Candidates among crystals of space group P3m1 with a prescribed effective electron mass

Among 10 crystals of space group P3m1, a crystal with an effective electron mass of 0.198 mₑ, within 0.030 mₑ, is sought. Calculations with PBE in Quantum ESPRESSO 7.5 are carried out for one candidate after another. The band gap of each candidate, known from earlier calculations, is listed in the following table.

```
candidate,band gap (eV)
MgZn4CdO6,0.390
Cs3SbAsCl9,2.506
Y3Al2InN6,1.189
Al3InN4,1.320
ScAlSb2,0.975
AlGa4InN6,0.800
YScN2,1.422
La5ScO9,3.279
Mg3TeS2,1.293
YInN2,0.595
```

The choice was guided by earlier results for crystals of space group P3m1, in which the effective electron mass is mostly larger where the band gap is larger.

The search begins with Al3InN4, which gives 0.250 mₑ. Since the value is too high, a candidate with a smaller band gap is chosen. Y3Al2InN6 (1.189 eV) gives 0.194 mₑ. The target of 0.198 mₑ is matched within the tolerance by this crystal, and the search was closed after two runs.